Tuning the volume per atom of LiFeP2O7 (P2_1) by biaxial strain in the (001) plane

The question for LiFeP2O7 (P2_1) is which biaxial strain in the (001) plane puts its volume per atom at 12.75 Å³, allowing 0.05 Å³ either way. We find out with CHGNet 0.3.0 calculations in the chgnet package. The settings available for the runs were -3, -1.5, 0, +1.5 and +3 %, and no others.

We start at 0 %, which gives 12.30 Å³. The value so far is too low. Since stretching a crystal usually gives it more volume, the next setting should lie on the side that corrects this, so we try +3 %, which gives 12.73 Å³. With this result inside the tolerance, we can stop the search.